How the volume per atom of Zn7HgS8 (Pm) responds to share of S replaced by Se

At which share of S replaced by Se does Zn7HgS8 (Pm) have a volume per atom of 24.28 Å³, to within 0.09 Å³? We address this with SevenNet-l3i5 calculations in SevenNet. Runs were possible only at the settings 0, 12.5, 50, 87.5 and 100 %.

Run one is at 87.5 %, with a result of 24.10 Å³. The value falls short of the target. A second run at 50 % is needed to find the direction. It yields 22.77 Å³. The result moved away from the target. We switch to 100 %, on the opposite side. This gives 24.56 Å³. The settings 87.5 % and 100 % are neighbours, and their results bracket the target of 24.28 Å³. Both results miss the tolerance. The closest result, 24.10 Å³, comes from 87.5 %. Interpolating linearly between the two gives an estimate of about 92 %.